**Searching crystals of space group P3m1 that contain phosphorus for a target Debye temperature**

The aim is to find, among 11 crystals of space group P3m1 that contain phosphorus, one with a Debye temperature of 369 K (tolerance 7 K). Each candidate is calculated in turn with PBEsol in the unnamed code.

Each candidate's volume per atom, from earlier calculations:

| candidate | volume per atom (Å³) |
|---|---|
| Ga2In4As3P3 | 24.95 |
| Al2GaAs2P | 21.95 |
| In4AsP3 | 26.04 |
| HfMoPC | 13.42 |
| Al6SbAs3P2 | 22.96 |
| In3Sb2P | 31.42 |
| Ga2InBi2P | 29.47 |
| Al6Sb2AsP3 | 23.54 |
| Ga3SbAsP | 23.67 |
| InB2SbP2 | 17.89 |
| Al3GaIn2P6 | 21.96 |

Earlier results show that, for crystals of space group P3m1 that contain phosphorus, the Debye temperature is mostly lower when the volume per atom is larger. This guides which candidate comes next. First up is Al2GaAs2P: 395 K. Since the value is too high, we pick Al6Sb2AsP3 with its larger volume per atom (23.54 Å³) and obtain 385 K. From a straight line through the last two points, the volume per atom should be near 26.08 Å³. We choose In4AsP3, with 26.04 Å³, and obtain 276 K. The last two results, joined by a straight line, suggest a volume per atom of roughly 23.91 Å³. The remaining candidate nearest to it, Ga3SbAsP at 23.67 Å³, yields 317 K. After four runs, the search stops without a find. Going by the results and the search rule, the volume per atom should be between 23.54 Å³ and 23.67 Å³, and none of the remaining candidates has a value in that range. The closest was Al6Sb2AsP3, with 385 K.